For 15 crystals of four elements, a formation energy of −2.30 eV/atom is sought, within 0.10 eV/atom. One candidate at a time is calculated, using PBEsol in Quantum ESPRESSO. Earlier calculations give the following values of volume per atom for the candidates.

```
candidate	structure	volume per atom (Å³)
Sr2MnCoO6	P4/mmm	10.81
Zr2Nb3C2N3	R3m	11.24
Zr2WMoTe16	I422	28.87
OsPbAsP	P3m1	23.66
W2SiGeO8	P3m1	21.81
GaBiTeO6	P312	12.92
BaHfAl2O6	I-42m	10.70
ZnCdTeSe	Cm	27.97
Zn3CdSeS3	Pm	21.24
SrLa2Cu2O6	I4/mmm	13.08
CoNi2RuSi8	Cm	13.24
Mg3Cd3SeS5	P3m1	24.23
NaLaSO	P4/nmm	19.36
YScP2O8	I-4m2	11.20
KLiNb2S6	R32	20.48
```

It has been found for crystals of four elements that, where the volume per atom is larger, the formation energy is mostly higher as well. This guides the search.

1. The first choice is Zr2WMoTe16, with a result of −0.31 eV/atom.
2. Too high a value is found. Next comes SrLa2Cu2O6, whose volume per atom is smaller, at 13.08 Å³. The result is −2.35 eV/atom.

With this crystal, the search is complete after two runs.